The goal is a maximum atomic spin moment of 3.0 μB, within 0.1 μB, found among 9 crystals of space group P-62m that contain phosphorus. The maximum atomic spin moment of each candidate is calculated in turn with PBE in the unnamed plane-wave code. Earlier calculations give the mean nearest-neighbour distance for each candidate:

```
candidate   mean nearest-neighbour distance (Å)
Mn3Ni3AsP2                                 2.30
MnNiP                                      2.26
FeCo2MoP2                                  2.25
Mn3Pd3AsP2                                 2.49
Mn3Co3AsP2                                 2.31
Mn3Cu3AsP2                                 2.38
Mn3Ru3AsP2                                 2.44
Co2NiRhP2                                  2.27
Mn2P                                       2.32
```

Earlier results for crystals of space group P-62m that contain phosphorus show that those with a larger mean nearest-neighbour distance mostly have a larger maximum atomic spin moment. We use this to choose the next candidate. The search opens with Mn3Ru3AsP2, whose maximum atomic spin moment is 3.4 μB. The result is too high. We move to Mn3Cu3AsP2, whose mean nearest-neighbour distance is smaller at 2.38 Å, and get 3.0 μB. That fits the target of 3.0 μB. The crystal is found after two runs.